Goal: a minimum direct gap of 2.684 eV for Sc3Al3Ga5BN12 (P31m), within 0.005 eV, by adjusting the biaxial strain in the (10-10) plane. All runs use r2SCAN in VASP. The available settings are -3, -2, -1 and 0 %. I cannot run the calculation at any other value.

My first run is at 0 % and gives 2.701 eV. Because the first run, at the end of the range, gave a value that was too high, I could only move in one direction. I chose -2 % and obtained 2.642 eV. Drawing a straight line through the last two points, I expect the target at about -0.6 %. The run at -1 %, the nearest setting, gives 2.675 eV. This search found no setting within the tolerance. The target, 2.684 eV, lies between the results of the neighbours -1 % and 0 %. I keep -1 % as the closest, with 2.675 eV, and a linear estimate between the two gives about -0.7 %.